Using MACE and MACE-MPA-0, a series of runs was performed on K3TaNb2O9 (Cm) to locate the biaxial strain in the (100) plane at which its in-plane stress equals 2.3 GPa within 0.4 GPa. The available settings are limited to -2, -1, +1 and +2 %.

A first calculation at -1 % gives a value of -1.8 GPa. So far the value is too low. It is known that more stretching needs more tensile stress. The search therefore continues with +2 %, and the result is 3.8 GPa.

According to a straight line through the last two values, the target should be met at roughly +1.2 %. The run at +1 %, the nearest setting available, gives 2.0 GPa. This agrees with the target of 2.3 GPa within the tolerance, and the search ends after three runs.